## Reaching a target volume per atom in Co2NiRuSi8 (R3m) by adjusting the biaxial strain in the (0001) plane

The question here is at which biaxial strain in the (0001) plane the volume per atom of Co2NiRuSi8 (R3m) reaches 13.847 Å³, within 0.020 Å³. We answer it with PBE calculations in VASP. The available settings are limited to 0, +0.75, +1.5 and +2.25 %.

The first calculation is done at +1.5 %. It comes out at 13.731 Å³. Our current value is too low, and stretching a crystal usually gives it more volume. The search therefore moves to +2.25 %, which gives 13.838 Å³. This lies within the tolerance around the target of 13.847 Å³, and the search stops after two runs.